Among 8 crystals of space group Cm that contain nitrogen, we seek one with a band gap of 3.144 eV to within 0.100 eV, calculating the band gap with SCAN in GPAW for one candidate at a time. The calculations employ structures relaxed in advance with PBEsol.

For each candidate, the mean atomic mass is available in advance and is shown below.

```json
[
  {"candidate": "ScAl2In3N6", "mean atomic mass (u)": 44.0},
  {"candidate": "YGa5N6", "mean atomic mass (u)": 43.5},
  {"candidate": "Al2GaN3", "mean atomic mass (u)": 27.6},
  {"candidate": "AlGa2N3", "mean atomic mass (u)": 34.7},
  {"candidate": "AlGaB2N4", "mean atomic mass (u)": 21.8},
  {"candidate": "Al4GaInN6", "mean atomic mass (u)": 31.4},
  {"candidate": "AlGa5N6", "mean atomic mass (u)": 38.3},
  {"candidate": "ScAlGaIn3N6", "mean atomic mass (u)": 47.5}
]
```

The choice of candidates is guided by the observation, from earlier results for crystals of space group Cm that contain nitrogen, that a higher mean atomic mass tends to coincide with a smaller band gap.

The initial calculation, for YGa5N6, returns a band gap of 2.056 eV. The result is below the target, so AlGa2N3, with a lower mean atomic mass of 34.7 u, is calculated next and gives 3.128 eV. This crystal therefore meets the criterion of 3.144 eV, and the search concludes after two runs.